### The biaxial strain in the (0001) plane at which Sc4InN5 (R-3m) has the wanted minimum direct gap

Which biaxial strain in the (0001) plane puts the minimum direct gap of Sc4InN5 (R-3m) at 1.42 eV, within 0.02 eV? Calculations with LDA in Quantum ESPRESSO settle it. Runs are only available at -2, -1, 0, +1 and +2 %.

I started at 0 % and got 1.27 eV. That falls short, and the direction isn't clear from one run. At −2 % I get 1.10 eV. A straight line through the last two runs reaches the target at about +1.8 %. The nearest available setting is +2 %, which gives 1.43 eV. That is within the tolerance, so the search stops here.

For reference, here are all the runs in the order they were made.

| strain (%) | minimum direct gap (eV) |
|---|---|
| 0 | 1.27 |
| −2 | 1.10 |
| 2 | 1.43 |